Among 13 crystals that contain cobalt, one with a maximum zone-centre phonon frequency without LO shift of 565 cm⁻¹ (tolerance 8 cm⁻¹) is sought. Each candidate is calculated in turn at the PET-OMat-S level in UPET.

Known values of the mean atomic mass for all candidates are given in the following table.

| candidate | structure | mean atomic mass (u) |
|---|---|---|
| Co7Rh | C2/m | 64.4 |
| Co7W | Fm-3m | 74.5 |
| Co8Si7Ge | Pm | 46.3 |
| CoCuPt | I4mm | 105.9 |
| Mn4Co2SiGe | P-4m2 | 54.8 |
| Mn2Co3Pt2 | I4/mmm | 96.7 |
| GaCo4AuS8 | F-43m | 54.2 |
| Fe5Co2 | C2/m | 56.7 |
| MgCo3O4 | Amm2 | 33.1 |
| ZrInFeCo | F-43m | 80.2 |
| CoOs | CsCl type | 124.6 |
| CoNi3Si3Ge | Pm | 49.0 |
| CoNiPt2 | R-3m | 126.9 |

For crystals that contain cobalt, earlier results indicate that a higher mean atomic mass mostly goes with a lower maximum zone-centre phonon frequency without LO shift. The next candidate is chosen on this basis.

1. The first candidate is CoNi3Si3Ge. Its maximum zone-centre phonon frequency without LO shift comes out as 401 cm⁻¹.
2. Below target. Next is MgCo3O4, with a lower mean atomic mass (33.1 u). Result: 561 cm⁻¹.

With 561 cm⁻¹, MgCo3O4 meets the target. No further candidates are calculated.